**A search of crystals of space group Cmmm for a prescribed density**

This section searches 9 crystals of space group Cmmm for a density of 12.738 g/cm³ within 0.200 g/cm³, calculating one candidate at a time with PET-MAD-S 1.6 in UPET 0.3.1. The candidates are listed below with their mean atomic mass, which is known beforehand.

```
candidate  mean atomic mass (u)
BeCdF4                       33
V5Si                         47
Hf3MoN4                      86
CuSbF4                       44
W2MoO9                       51
GeTeO4                       44
Cd2SnF6                      51
Ga3AlN4                      37
HfTaSi2                     104
```

The selection relies on a trend found earlier for crystals of space group Cmmm: a higher mean atomic mass mostly accompanies a higher density.

1. The first candidate is BeCdF4, whose density comes out as 4.931 g/cm³.
2. Being below the target, the result points to a crystal with a higher mean atomic mass. For Hf3MoN4, with 86 u, the calculation gives 12.708 g/cm³.

With this result the search among the crystals is complete, after two runs.